We look for the share of Ni replaced by Co that brings the net spin moment per atom of Ni3Cu (R-3m) to 0.358 μB, allowing a deviation of 0.040 μB. Each run uses LDA in FLEUR. These calculations use structures that had already been relaxed with PBEsol. We are restricted to runs at 0, 16.7, 66.7, 83.3 and 100 %.

Starting at 100 %, we obtain 1.123 μB. Next comes 66.7 %, which gives 0.901 μB. It is chosen because the first run, made at the extreme setting, gave a value that was too high, so only settings on the opposite side are left to try. The result improved without reaching the target. Continuing in the same direction to 16.7 % yields 0.504 μB. We are moving the right way but have not arrived yet, so we continue to 0 %. The result is 0.353 μB. That result is close enough to 0.358 μB, and the search stops after four runs.